The band gap across crystals that contain silicon: locating a target value

We search 9 crystals that contain silicon for one with a band gap of 4.23 eV within 0.10 eV, calculating band gap with PBEsol in CP2K for one candidate at a time. Geometries were taken from a preceding r2SCAN relaxation. Prior values of mean atomic mass for every candidate are given in the table below.

```
candidate           mean atomic mass (u)
ZrRuSi (P-62m)                     73.46
NiPdSiGe (Pmm2)                    66.46
ZrSiGe2O6 (P4/mmm)                 36.06
MgCdSi4Sn2O12 (C2)                 33.92
Ca2SiO4 (Pnma)                     24.61
Si2SnO6 (C222)                     30.10
Si4Ge5Sn (Imm2)                    59.42
NbSi3C4 (R3m)                      28.15
NiPtIr2Si4 (Pm)                    93.82
```

Earlier results for crystals that contain silicon show that a higher mean atomic mass mostly accompanies a smaller band gap. This trend guides the choice of candidates.

Initial candidate: Si4Ge5Sn, with 0.21 eV. The value falls short of the target. Ca2SiO4, whose mean atomic mass is lower at 24.61 u, is calculated next. It gives 4.17 eV. This is the crystal that was sought, and the search ends.